The aim is to find the share of Ge replaced by Ti at which the lattice parameter c of Ge2N2O (Cmc2_1) reaches 5.33 Å, to within 0.01 Å. This is answered with HSE06 calculations in the unnamed code. It should be borne in mind that the workflow permits runs at 0, 25, 50, 75 and 100 % alone.

Starting at 25 % yields 5.21 Å.

This is below the target, and a single run does not show which way to move, so a second run is made at 0 %. It gives 5.13 Å.

The last step went the wrong way, so the next run is at 50 %, on the other side. It gives 5.24 Å.

Fitting a straight line to the last two results puts the target at roughly 91 %. The closest setting that can be used is 100 %, and it gives 5.41 Å.

On a linear estimate from the two most recent runs, the target lies near 76 %. A run at 75 %, the nearest available setting, gives 5.33 Å.

The result is within tolerance, which concludes the search.